Films that contain lithium: screening for a target ionisation energy

Our aim is a crystal with an ionisation energy of 4.73 eV, within 0.20 eV, among 12 films that contain lithium. We calculate candidates one after the other with HSE06@PBE in GPAW. The crystal structures come from an earlier relaxation with PBEsol. The table shows the band gap of every candidate, taken from earlier calculations.

```
candidate       crystal structure    film  band gap (eV)
LiGaS2(010)                Pna2_1   7.9 Å          4.030
LiZnN(110)           half-Heusler   8.6 Å          1.653
LiNbO2(11-20)            P6_3/mmc   7.2 Å          0.824
Li2ZrN2(10-11)              P-3m1   5.0 Å          2.279
NaLiCl2(11-20)               R-3m   9.4 Å          5.919
Li2PtF6(001)             P4_2/mnm  18.3 Å          4.601
Na3LiS4(11-20)              P-6m2   8.6 Å          2.379
NaLiAl2O4(010)               C2/m   5.7 Å          5.202
LiBr(001)               rock salt   8.1 Å          6.008
Li2PdO2(010)                 Immm   5.7 Å          3.031
Na2LiN3O6(010)               Imm2  15.4 Å          4.124
Li4BrCl3(010)                C2/m   9.1 Å          5.876
```

The choice follows a trend from earlier results for films that contain lithium: where the band gap is larger, the ionisation energy is mostly higher. We start with LiNbO2(11-20), which gives 3.07 eV. We are below the target and move to a larger band gap: Na3LiS4(11-20), at 2.379 eV, yields 4.80 eV. This is the crystal in question, and the search ends after two runs.